Search for the biaxial strain in the (100) plane that gives AgGaS2 (I-42d) a target median optical transition energy

At which biaxial strain in the (100) plane does AgGaS2 (I-42d) have a median optical transition energy of 6.838 eV? A deviation of up to 0.007 eV is accepted. The search uses r2SCAN (shifted to the HSE06 gap) calculations run in VASP. Only the settings 0, +1.2, +2.4 and +3.6 % are available for runs.

A first run at +1.2 % gives 6.948 eV. The result lies above the target. The direction of change is not yet known. A second run follows at +2.4 %. It gives 6.901 eV. The last two results define a straight line. It meets the target near +4.0 %. The next run is at +3.6 %, the nearest available setting, and gives 6.842 eV. The tolerance is met. The search concludes with three runs in total.